### The density of crystals that contain silicon: selecting a candidate with a desired value

To find a crystal with a density of 4.166 g/cm³, within 0.200 g/cm³, among 9 crystals that contain silicon, the candidates are calculated successively with SevenNet-l3i5 in SevenNet. For each candidate, the mean atomic mass is already available and is listed below.

| candidate | mean atomic mass (u) |
|---|---|
| Sc2Si2O7 (C2/m) | 23.5 |
| VWSi4 (C2/m) | 57.9 |
| MgZnSiGeP4 (I-4) | 39.3 |
| ZrSi5Ge6 (Cm) | 55.6 |
| HfNiSi2 (Pmma) | 73.3 |
| Mg2TlHgPt2Si2 (P3m1) | 112.5 |
| Li4Ti2SiPbO10 (P-4m2) | 28.8 |
| FeSi2 (P4/mmm) | 37.3 |
| TiSi2 (fluorite) | 34.7 |

The choice is guided by a trend in earlier results for crystals that contain silicon: those with a higher mean atomic mass mostly show a higher density. The first candidate is Sc2Si2O7, for which the density comes out as 3.294 g/cm³. To raise the result, the search moves to a higher mean atomic mass, selecting TiSi2 (34.7 u). The value obtained is 3.276 g/cm³. Against the expected tendency, TiSi2 lies further from the target than before. The mean atomic mass evidently does not determine the outcome on its own, and the search proceeds. Since the value falls short of the target, the next candidate should have a higher mean atomic mass. The choice falls on MgZnSiGeP4 (39.3 u), which gives 3.109 g/cm³. For MgZnSiGeP4, the value departs from the target rather than approaching it. This shows that the mean atomic mass is not all that matters, and further candidates are considered. Since the value falls short of the target, the next candidate should have a higher mean atomic mass. The choice falls on ZrSi5Ge6 (55.6 u), which gives 4.268 g/cm³. This crystal is therefore the one sought, and the search ends.